At which share of Sb replaced by As does the lattice parameter b of AlGa2InSb4 (Cm) come to 4.16 Å, within 0.02 Å? The question is addressed by calculations with PET-OMAD-S, carried out in UPET. Runs can be carried out at 0, 25, 50, 75 and 100 %, and at no other settings.

At 25 %, the initial calculation yields 4.32 Å.

With the result above the target and no direction yet known, a second run at 50 % is needed. It gives 4.25 Å.

The last two runs, joined by a straight line, point to roughly 82 %. Since 75 % is the nearest setting available, it is calculated next and gives 4.16 Å.

With this value inside the tolerance, no further runs are needed.